Which of 8 crystals that contain tellurium has a degree of spin polarisation near the Fermi level of 15.11 %, within 1.00 %? Calculations with LDA in VASP, one candidate at a time, can find out. Structural relaxation was done beforehand, with PBE.

The table below lists the mean atomic mass of each candidate, known beforehand.

```
candidate        mean atomic mass (u)
MnCdTeSe (P3m1)                 93.48
MnCrTe2 (Imm2)                  90.53
Na2MnSnTe4 (Cm)                 91.25
MnCrTe2 (R3m)                   90.53
RbMnTe2 (I-4m2)                 98.90
MnZnTeSe (P3m1)                 81.72
MnNiTeSe (P3m1)                 80.05
CrFeTe2 (Imm2)                  90.76
```

Earlier results for crystals that contain tellurium show that those with a higher mean atomic mass mostly have a higher degree of spin polarisation near the Fermi level as well, which helps guide the choice.

1. First up is RbMnTe2, with a result of 99.80 %.
2. Above the target, then. Next in line is MnZnTeSe, chosen for its lower mean atomic mass of 81.72 u, and it gives 9.22 %.
3. Below the target, then. Next in line is MnCrTe2 (Imm2), chosen for its higher mean atomic mass of 90.53 u, and it gives 1.62 %.
4. With MnCrTe2 (Imm2), the value drifts away from the target despite the rule of thumb. So mean atomic mass is only part of the picture, and the search carries on. To bring the value up, a crystal with a higher mean atomic mass is chosen: MnCdTeSe, at 93.48 u. It gives 15.72 %.

This is the crystal the search was looking for, found after four runs.